Using the unnamed code at the PBEsol level, we looked for a crystal among 13 crystals of space group I4/mcm whose elastic constant C12 is 31.7 GPa, within 7.0 GPa, one calculation at a time.

For each candidate, the volume per atom from earlier calculations is as follows:

| candidate | volume per atom (Å³) |
|---|---|
| In2Ir | 19.637 |
| Ti5AlSb2 | 17.357 |
| CsInS2 | 29.248 |
| Ta2Pt | 17.292 |
| In2Rh | 19.537 |
| Nb2Ni | 15.242 |
| VMo4Si2Ge | 14.009 |
| In2Co | 18.260 |
| Ba3SnO5 | 17.931 |
| NaGaTe2 | 27.657 |
| KInS2 | 24.752 |
| CoPb2 | 20.145 |
| V2Co | 12.204 |

The choice is guided by earlier results for crystals of space group I4/mcm: in these, a larger volume per atom usually comes with a lower elastic constant C12.

First up is CsInS2: its elastic constant C12 comes out at 9.2 GPa. Below the target, hence a smaller volume per atom: NaGaTe2, with 27.657 Å³, gives 27.1 GPa. This crystal matches the target of 31.7 GPa, and the search stops.